### Search among films that contain tin for a target minimum direct gap

The question is which of 11 films that contain tin has a minimum direct gap of 1.1 eV, within 0.1 eV. The minimum direct gap is calculated for one candidate at a time with PBEsol in VASP 6.6.1. For reference, mean nearest-neighbour distance is listed below for all candidates, taken from calculations made earlier.

\begin{tabular}{lrrr}
\hline
candidate & crystal structure & film & mean nearest-neighbour distance (Å) \\
\hline
Na2CdSnS4(001) & I-42m & 13.1 Å & 2.555 \\
Ca2ZrSnS6(010) & P2\_1/c & 3.5 Å & 2.471 \\
SnPb2TeSe2(010) & Imm2 & 12.4 Å & 2.887 \\
MgSnAs2(110) & I-42d & 8.6 Å & 2.578 \\
ZnSi2SnO6(001) & C2/c & 5.1 Å & 1.695 \\
Mg2SiSnO6(100) & – & 10 Å, Sn at the surface & 1.863 \\
Ge2SnPb3Te6(110) & – & 10 Å, Ge at the surface & 3.034 \\
Zr3Sn2O10(110) & – & 7 Å, Sn at the surface & 2.005 \\
SnPb4Te5(11-20) & R-3m & 9.1 Å & 3.023 \\
Zn2GeSn2O8(100) & C2/m & 15.6 Å & 1.943 \\
SnSiO4(010) & Pc & 16.0 Å & 1.684 \\
\hline
\end{tabular}

Earlier results for films that contain tin show that those with a larger mean nearest-neighbour distance mostly have a smaller minimum direct gap. This was used to guide the choice of candidates.

For Ge2SnPb3Te6(110), the first candidate, a minimum direct gap of 0.5 eV is calculated. The value lies below the target, and a candidate with a smaller mean nearest-neighbour distance is taken: SnPb2TeSe2(010) (2.887 Å), which gives 0.7 eV. The linear estimate from the last two results is a mean nearest-neighbour distance of about 2.593 Å. The remaining candidate nearest to that is MgSnAs2(110), at 2.578 Å, and it gave 1.0 eV. The search is complete at this point. The crystal sought is this one, found after three runs.